# Finding the isotropic strain at which CdSe (wurtzite) reaches a target energy above the undeformed crystal

Question: at which isotropic strain does the energy above the undeformed crystal of CdSe (wurtzite) reach 26 meV/atom, within 2 meV/atom? Calculations with PBEsol in the unnamed plane-wave code answer it. Runs are possible only at -3, -2.4, -1.8, -1.2 and -0.6 %.

The first run, at -0.6 %, gives 2 meV/atom. The value so far is too low. Since the energy rises as the crystal is deformed further, the next run uses -1.2 %. It gives 6 meV/atom.

The step moves toward the target but stops short, so we go further, to -1.8 %, and obtain 14 meV/atom. The result moves closer but still misses the target. A run further on, at -2.4 %, gives 26 meV/atom. With this result inside the tolerance, the search ends. It takes four runs in all.